## The biaxial strain in the (0001) plane needed for a set effective hole mass of ScAgO2 (P6_3/mmc)

For ScAgO2 (P6_3/mmc), find the biaxial strain in the (0001) plane that gives an effective hole mass of 1.68 mₑ, within 0.02 mₑ. Method PBEsol, program Quantum ESPRESSO. Choice of setting is restricted to -1, -0.5, 0, +0.5 and +1 %.

The first setting, 0 %, gives 1.48 mₑ. The result is too low. To find the direction, a run at -1 % follows: 1.31 mₑ.

The last two points, joined by a straight line, give about +1.18 %. Closest available is +1 %, giving 1.69 mₑ. This lies within tolerance. No further runs are needed.